This section searches 11 crystals of space group P2_1/m that contain sulfur for a band gap of 0.6 eV, with a tolerance of 0.1 eV. The band gap is calculated for each candidate in turn, with LDA in SIESTA 5.4.2.

Earlier calculations provide the volume per atom for all candidates, shown in the table.

| candidate | volume per atom (Å³) |
|---|---|
| PbSO3 | 13.72 |
| SnSeS | 22.99 |
| WSnS4 | 19.33 |
| MoSnS4 | 19.23 |
| ZrHfS4 | 18.86 |
| BaSO3 | 15.05 |
| ZrTe2S | 24.57 |
| PtSeS | 18.29 |
| HfS3 | 19.04 |
| In2SeS | 23.31 |
| GeSeS | 20.07 |

Earlier results for crystals of space group P2_1/m that contain sulfur show that those with a larger volume per atom mostly have a smaller band gap. This guides the choice of the next candidate.

First, GeSeS is calculated. Its band gap is 0.0 eV.

The result is below the target. The next candidate, ZrHfS4, has a smaller volume per atom of 18.86 Å³ and gives 0.6 eV.

This is the crystal the search was looking for, found after two runs.